Candidates: 11 crystals of space group P-42m. Wanted: a minimum direct gap of 0.866 eV, allowing 0.070 eV. Each is calculated in turn with LDA in CP2K 2026.2.

Earlier calculations already give the volume per atom of every candidate. Listed below.

| candidate | volume per atom (Å³) |
|---|---|
| Si5Sn2Pb | 24.498 |
| Al4SbAsP2 | 22.499 |
| Al2GaInN4 | 11.587 |
| Si5GeSn2 | 22.832 |
| YAl2GaN4 | 12.102 |
| CaZn6CdS8 | 20.555 |
| YAl2InN4 | 12.985 |
| AlGa2InAs4 | 23.509 |
| ZnAl2Te4 | 29.137 |
| Al2HgTe4 | 30.985 |
| Ga5CuSe8 | 22.710 |

Within crystals of space group P-42m, earlier results suggest that a larger volume per atom mostly means a smaller minimum direct gap. Candidates picked with that in mind. For Ga5CuSe8, taken first, the calculated minimum direct gap is 0.483 eV. That is below the target. Moved to a smaller volume per atom with CaZn6CdS8, at 20.555 Å³. Result: 1.854 eV. From a linear estimate the target should lie at a volume per atom of about 22.108 Å³. The nearest candidate still untried is Al4SbAsP2, at 22.499 Å³, which gives 0.550 eV. Search finished after three runs with no match. On the present results and the search rule, the volume per atom wanted lies between 20.555 Å³ and 22.499 Å³. The untried candidates all fall outside that range. Of those calculated, Al4SbAsP2 came closest, at 0.550 eV.